# Finding a suitable Debye temperature among crystals that contain germanium

Using PET-OMat-S in UPET, we calculate the Debye temperature of 10 crystals that contain germanium one at a time until one reaches 223 K, within 8 K.

Earlier calculations give the volume per atom of each candidate, as listed in the following table.

| candidate | structure | volume per atom (Å³) |
|---|---|---|
| HfSi3Ge2N8 | Cm | 9.9 |
| CrGeTe2 | P-3m1 | 25.8 |
| Ir4SiGe | R-3m | 15.7 |
| Ni7PtSi3Ge | Pm | 11.8 |
| YRe2GeC | Cmcm | 16.3 |
| LiFe3Co3Ge4 | R3m | 12.6 |
| ZnRhIrGe | F-43m | 14.1 |
| Ta6Si2Ge | P-62m | 16.7 |
| Co2Pt2SiGe3 | Pm | 14.7 |
| NiIrGe2 | Pmn2_1 | 15.0 |

Among crystals that contain germanium, a larger volume per atom has mostly gone together with a lower Debye temperature in earlier results, and the search makes use of this. For LiFe3Co3Ge4, the first candidate, the calculated Debye temperature is 429 K. Being above the target, this result leads us to Ta6Si2Ge, which has a larger volume per atom of 16.7 Å³. The calculation returns 327 K. As the value is too high, the next candidate should have a larger volume per atom. For CrGeTe2, with 25.8 Å³, the calculation gives 223 K. Since this result falls within the tolerance, this is the crystal that was sought, found after three runs.